Calculations with HSE06 in the unnamed code are used to determine the strain along [010] under uniaxial stress at which Al2In2P3N (Pmm2) attains a transverse strain of 0.825 %, to within 0.080 %. It should be kept in mind that the available settings are restricted to -3, -1.5, +1.5 and +3 %, and no calculation can be performed between or beyond them.

At +3 %, the starting point, the result is −0.843 %. It is known that a crystal that is stretched in one direction usually shrinks across it. With the current value too low, this fixes the side on which the search must continue, and the run with −1.5 % returned 0.408 %. Drawing a straight line through the last two points, one expects the target near −3.0 %. The run at −3 %, the nearest setting to this, yields 0.812 %. This lies within the tolerance, and the search ends here.